# Screening crystals of two elements for a target minimum optical phonon frequency

Which of 14 crystals of two elements has a minimum optical phonon frequency of 34 cm⁻¹, within 5 cm⁻¹? We calculate the minimum optical phonon frequency one candidate at a time with PBE in VASP 6.6.1.

Earlier calculations provide the volume per atom for every candidate, as summarised below.

```
candidate,volume per atom (Å³)
SnP3 (R-3m),21.6
Ba3Sb (Fm-3m),42.3
Sc2O3 (P6/mmm),15.0
SiC (R-3m),11.1
HfSe2 (I-42d),35.6
Sr3In (Fm-3m),40.7
BaS2 (C2/c),29.9
Ag3Sn (Cu3Au type),19.4
FePd (P4/mmm),13.8
NbCu (P4/mmm),15.1
LiGa3 (Cu3Au type),17.0
Si5Sn (P31m),22.6
CoCu (P4/nmm),11.5
Rh3Ge (Cu3Au type),14.2
```

The choice of candidates was guided by earlier results for crystals of two elements, in which a larger volume per atom mostly came with a lower minimum optical phonon frequency.

We begin with Si5Sn, which gives 76 cm⁻¹. With the result too high, the search moves to BaS2, whose volume per atom of 29.9 Å³ is larger, and obtains 65 cm⁻¹. This is too high, so a crystal with a larger volume per atom comes next: HfSe2, whose volume per atom is 35.6 Å³. It gives 43 cm⁻¹. A straight line through the last two results puts the target at a volume per atom of about 37.9 Å³. Of the remaining candidates, Sr3In comes closest (40.7 Å³), and it gives 50 cm⁻¹. Against the rule of thumb, the step to Sr3In moved the result away from the target. The volume per atom is therefore not all that matters, and we carry on. To bring the result down, we choose a crystal with a larger volume per atom, Ba3Sb at 42.3 Å³, which gives 36 cm⁻¹. This is the crystal that was sought, and the search ends here.